The task is to find the biaxial strain in the (001) plane at which WMoO6 (P4cc) has a minimum direct gap of 0.95 eV, within 0.01 eV. I use PBEsol calculations in the unnamed plane-wave code for it. The available runs cover -2.4, -1.6, -0.8 and 0 %, with nothing in between.

At 0 %, the first run comes out at 0.82 eV. A value below the target came from the very first run, which used an extreme setting. Only the settings on the opposite side are left, and −1.6 % is tried next, giving 0.95 eV. This lies within the tolerance, so I stop the search.